The aim is to find which of 15 thallium-doped crystals has a substitution energy of 0.784 eV within 0.100 eV. Calculations with PBEsol in the unnamed code treat the candidates one after the other. Earlier calculations provide the distance to the site's neighbours of each candidate, listed in the following table.

```
candidate	crystal structure	defect	mean distance to neighbours (Å)
Mg2Pt	I4/mcm	Tl-doped, cell of 24 atoms	2.851
Zn3AlInO6	R3m	Tl-doped, cell of 44 atoms	2.199
ScSiSe3	–	Tl-doped, sheet, cell of 40 atoms	2.637
ZrTiPb2O6	Pmm2	Tl-doped, cell of 40 atoms	2.747
ZnCdSi2As4	I-4	Tl-doped, cell of 40 atoms	2.689
MgInAg2F7	Imma	Tl-doped, cell of 44 atoms	2.185
In3AgP2Se2	P-4m2	Tl-doped, cell of 32 atoms	2.596
In2SnBi2	C2/m	Tl-doped, cell of 30 atoms	3.164
WSi2	P6_222	Tl-doped, cell of 27 atoms	2.724
AlAgO2	P6_3/mmc	Tl-doped, cell of 32 atoms	2.166
InBiO3	R3c	Tl-doped, cell of 40 atoms	2.273
CdCuAgSiS4	I-4	Tl-doped, cell of 32 atoms	2.726
In4CuAg3Te8	P-4	Tl-doped, cell of 32 atoms	2.882
BaIn2O4	P2_1/m	Tl-doped, cell of 28 atoms	2.297
MnHg2S3	I-4m2	Tl-doped, cell of 24 atoms	2.670
```

The choice of candidates follows a trend seen in earlier results for thallium-doped crystals. In these, a larger distance to the site's neighbours usually comes with a lower substitution energy.

The search begins with Tl-doped ZrTiPb2O6, which yields 1.924 eV.

The value exceeds the target. We therefore choose Tl-doped In4CuAg3Te8, whose distance to the site's neighbours is larger at 2.882 Å, and obtain 0.634 eV.

A linear estimate from the last two results places the target near a distance to the site's neighbours of 2.866 Å. The nearest remaining candidate, Tl-doped Mg2Pt with 2.851 Å, yields 0.798 eV.

Tl-doped Mg2Pt gives 0.798 eV, within the tolerance, so the search stops here after three runs.